This search concerned the pressure needed for K2CuBiBr6 (Fm-3m) to reach a volume per atom of 30.14 Å³, within 0.20 Å³. The volume per atom was calculated with PBE, using GPAW. Only the settings 0, 1, 2 and 4 GPa were available for the runs.

At 0 GPa, the first run gave 33.78 Å³. Because pressure lowers the volume per atom, and the value obtained so far was too high, the appropriate next setting was 1 GPa. It gave 32.58 Å³. Drawing a straight line through the last two results placed the target near 3.0 GPa. The closest setting available was 4 GPa, and it gave 30.02 Å³. At 4 GPa the result, 30.02 Å³, met the target, so no further runs were needed beyond these three runs.

Each run described above appears in the table below, ordered by when it was made.

| pressure (GPa) | volume per atom (Å³) |
|---|---|
| 0 | 33.78 |
| 1 | 32.58 |
| 4 | 30.02 |